A target electron affinity among films with (11-20) faces that contain arsenic

Using SIESTA with PBE, the workflow calculates the electron affinity of 16 films with (11-20) faces that contain arsenic one by one until it finds a value of 4.429 eV, within 0.060 eV.

Earlier calculations already provide the band gap for every candidate, and these values are collected in the following table.

```
candidate             crystal structure                    film  band gap (eV)
ZnPtAs2(11-20)                      R3m                   4.1 Å           0.63
AlIn2SbAs2(11-20)                  P3m1                   6.6 Å           0.55
Ga3SbAs2(11-20)                    P3m1                   6.3 Å           0.33
BeGeAs2(11-20)                      R3m                   9.7 Å           0.23
MgSnAs2(11-20)                      R3m                   4.3 Å           1.25
Al3GaAs3P(11-20)                    R3m                  10.0 Å           0.85
In2AsP(11-20)                       R3m                   6.4 Å           0.69
CaAl2GaAs(11-20)                   P3m1                   4.2 Å           0.69
In3AsPN(11-20)                     P3m1                   4.0 Å           1.57
Al2Ga2InAs5(11-20)                  R3m                   8.2 Å           1.20
GaInAsN(11-20)                     P3m1                   3.8 Å           1.78
Ga5In10As11P4(11-20)                  –  11 Å, P at the surface           0.78
Ga4SbAsP2(11-20)                      –  8 Å, As at the surface           0.92
NiAs2O6(11-20)                    P-31m                   9.7 Å           0.80
AlGaAsN(11-20)                     P3m1                   7.2 Å           0.52
NaBeAs(11-20)                  P6_3/mmc                   5.7 Å           1.21
```

Among films with (11-20) faces that contain arsenic, earlier results show that those with a larger band gap mostly have a smaller electron affinity. This guides the choice of the next candidate.

Beginning with MgSnAs2(11-20), the workflow obtains an electron affinity of 4.096 eV.

The result falls short of the target, so the search moves to Ga4SbAsP2(11-20), whose band gap of 0.92 eV is smaller. It gives 3.873 eV.

Here the rule of thumb fails: Ga4SbAsP2(11-20) moves the result away from the target, showing that the band gap alone does not determine it. The workflow continues with another candidate. Since the result lies below the target, a crystal with a smaller band gap is taken next: AlIn2SbAs2(11-20), at 0.55 eV, which gives 4.351 eV.

Drawing a straight line through the two most recent results places the target near a band gap of 0.49 eV. The nearest remaining crystal is AlGaAsN(11-20), at 0.52 eV, which yields 4.468 eV.

This crystal satisfies the target within the tolerance, which ends the search after four runs.